Calculations with HSE06 in VASP, carried out for one candidate at a time, are used to find which of 11 crystals that contain caesium has a band gap of 5.857 eV within 0.200 eV. All structures had been relaxed with PBEsol prior to the calculations reported here.

The table below lists the candidates together with their known mean atomic mass.

```
candidate	mean atomic mass (u)
Cs2SnBr4Cl2 (I4/mmm)	86.1
Cs2KBiCl6 (Fm-3m)	72.7
Cs3I2Br (P4/mmm)	122.1
CsRbInAgI6 (F-43m)	120.2
Cs2PtI6 (Fm-3m)	135.8
CsRbSr2I6 (P4/mmm)	115.5
CsS3Br (R3m)	61.8
CsPt2Se3 (R-3m)	126.7
CsRbKCrF6 (F-43m)	42.3
CsGeCl3 (R3m)	62.4
CsSrBrCl2 (P4mm)	74.3
```

Earlier calculations on crystals that contain caesium indicate that mean atomic mass and band gap mostly move in opposite directions: a higher mean atomic mass usually accompanies a smaller band gap. The candidates are chosen accordingly. The search begins with Cs2PtI6, whose band gap comes out as 1.194 eV. The value lies below the target. The search therefore moves to CsGeCl3, with a lower mean atomic mass of 62.4 u, and obtains 2.047 eV. This is too low, so a crystal with a lower mean atomic mass is taken next: CsRbKCrF6, whose mean atomic mass is 42.3 u. It gives 5.996 eV. This crystal thus meets the target of 5.857 eV within the tolerance and ends the search after three runs.